Which of 11 crystals that contain indium reaches a minimum direct gap of 0.456 eV, within 0.100 eV? We answer by computing candidates in turn with PBEsol in the unnamed plane-wave code. The following table lists the formation energy of every candidate from earlier calculations.

```
candidate    structure  formation energy (eV/atom)
InTlTe2         I4/mcm                     -0.3262
GaIn5AsP5         Pmm2                     -0.2221
In2Ge3O6        I4/mmm                     -0.9209
MgIn4HgS8        F-43m                     -0.6922
YInF6           P4/mmm                     -3.2817
Ba2TaInO6       P4/mmm                     -2.7076
TaNbIn2O8           P2                     -2.3595
Ga4InN5           R-3m                     -0.0521
Al2GaIn2N5         R3m                     -0.5939
Al2In3Sb5          R3m                     -0.0769
Al3Ga2InAs6         Pm                     -0.3437
```

Previous results on crystals that contain indium indicate that the minimum direct gap is mostly smaller where the formation energy is higher. The search relies on this trend.

The first candidate is Ba2TaInO6. Its minimum direct gap comes out as 1.984 eV.

The value lies above the target, so we move to a higher formation energy. In2Ge3O6 has -0.9209 eV/atom and gives 0.875 eV.

By a linear estimate, the target corresponds to a formation energy of about -0.2459 eV/atom. GaIn5AsP5, at -0.2221 eV/atom, is the nearest remaining choice. It yields 0.438 eV.

It matches 0.456 eV within the tolerance. The search ends after three runs.